Strain along [11-20] under uniaxial stress needed to reach a target volume per atom for MgZnO2 (P3m1)

Sought here is the strain along [11-20] under uniaxial stress that gives MgZnO2 (P3m1) a volume per atom of 12.30 Å³ within 0.01 Å³. The values come from MACE-MPA-0 in MACE. Runs are possible only at -3, -1.5, 0, +1.5 and +3 %.

At 0 %, the first run gives 12.26 Å³. So far the result is too low. Because stretching a crystal usually gives it more volume, the search turns to +3 %. The run there gives 12.35 Å³.

Following a straight line through the last two runs leads to about +1.3 %. At +1.5 %, nearest to that, the result is 12.31 Å³. This falls within the tolerance, so the search for 12.30 Å³ ends with three runs.